## Search among crystals of space group Cmmm for a given maximum zone-centre phonon frequency without LO shift

This search covers 8 crystals of space group Cmmm. It seeks a maximum zone-centre phonon frequency without LO shift of 299.11 cm⁻¹ (tolerance 20.00 cm⁻¹) and calculates it with LDA in VASP for one candidate at a time.

The mean atomic mass of each candidate is already known:

```
candidate,mean atomic mass (u)
Sr3ZrTi2O9,40
MgW,104
MoSnO4,46
TiTaSi2,71
GePbO4,57
VW,117
SnSiO4,35
TiMo,72
```

Earlier results for crystals of space group Cmmm show that those with a higher mean atomic mass mostly have a lower maximum zone-centre phonon frequency without LO shift. This guides the choice here.

The search starts with SnSiO4, which gives 846.76 cm⁻¹.

The result exceeds the target, so the search moves to a higher mean atomic mass: MgW (104 u) yields 295.74 cm⁻¹.

This is the crystal that was sought, and the search ends.